Sought is the pressure at which K3Sb (P6_3/mmc) has a minimum direct gap of 0.431 eV, within 0.020 eV. Calculations with PBEsol+SOC in GPAW are used. The calculations were based on structures previously relaxed with r2SCAN. Results can be obtained at 0, 1.5, 3 and 4.5 GPa and at no intermediate or additional settings.

Starting at 0 GPa, the result is 0.263 eV. With the end of the range already tried and found too low, the remaining settings all lay on one side. Of these, 1.5 GPa was chosen next. It gave 0.444 eV. Since the target is reached within the tolerance, the search is complete.